Finding the pressure at which Ca2VN3 (C2/c) reaches a target lattice parameter a

The question here is at which pressure the lattice parameter a of Ca2VN3 (C2/c) reaches 5.3957 Å, within 0.0070 Å. Calculations with MACE-MPA-0 in MACE are used to answer it. Only the settings 0, 2, 4 and 6 GPa were available for the runs.

Starting at 0 GPa, the calculation gives 5.5421 Å.

It is known that pressure usually shortens the lattice parameters. With the present value too high, the next run therefore uses 4 GPa, which yields 5.4343 Å.

The last two runs, joined by a straight line, place the target at about 5.4 GPa. At 6 GPa, the nearest setting to that, the result is 5.3933 Å.

The tolerance is satisfied at this point, which concludes the search.